Finding the biaxial strain in the (001) plane that gives GeO2 (rutile) a chosen Debye temperature

The question here is at which biaxial strain in the (001) plane the Debye temperature of GeO2 (rutile) reaches 713.08 K, within 0.80 K. I answered it with PBEsol calculations in Quantum ESPRESSO 7.5. Results can be computed for 0, +0.5, +1 and +1.5 %, but not for any other setting.

The search begins at 0 %. Here the result is 723.85 K.

A value above the target at the end of the range leaves only one direction open. The run with +0.5 % comes next and gives 718.72 K.

Following a straight line through the last two points, the target lies near +1.05 %. The next run is therefore at +1 %. It gives 713.23 K.

This value is close enough to 713.08 K. No further runs are needed.

All runs are collected in the following table. They appear in the order in which they were done.

```
strain (%)	elastic Debye temperature (K)
0	723.85
0.5	718.72
1	713.23
```